# Searching crystals of three elements for a given elastic constant C33

There are 12 crystals of three elements to choose from. We look for one with an elastic constant C33 of 41.10 GPa, within 10.00 GPa, calculating one candidate at a time with PET-OMat-S+D3(BJ) in UPET.

Earlier calculations give the mean nearest-neighbour distance of every candidate. These values are collected in the following table.

| candidate | structure | mean nearest-neighbour distance (Å) |
|---|---|---|
| Mg4Te3Se | P3m1 | 2.69 |
| Rb2ICl | P4/mmm | 3.56 |
| YScN2 | P4/mmm | 2.34 |
| YInN2 | P-4m2 | 2.21 |
| Zr3Ge3N8 | R3 | 1.90 |
| HgPbTe2 | R3m | 2.90 |
| Mg5Te4Se | I-4 | 2.68 |
| Ge3Sn3N8 | P-6 | 1.91 |
| Si3GeC4 | P3m1 | 1.89 |
| Mg2PI | R-3m | 2.71 |
| In8As7P | R3 | 2.62 |
| Si6GeSn5 | P3m1 | 2.48 |

Among crystals of three elements, a larger mean nearest-neighbour distance has in earlier results mostly gone together with a lower elastic constant C33. The search draws on this tendency.

For Si3GeC4, the first candidate, the calculation yields 518.38 GPa.

Since the value is too high, the next candidate should have a larger mean nearest-neighbour distance. For Rb2ICl (3.56 Å), the result is 35.36 GPa.

This value is close enough to the target of 41.10 GPa. The search among the crystals ends here.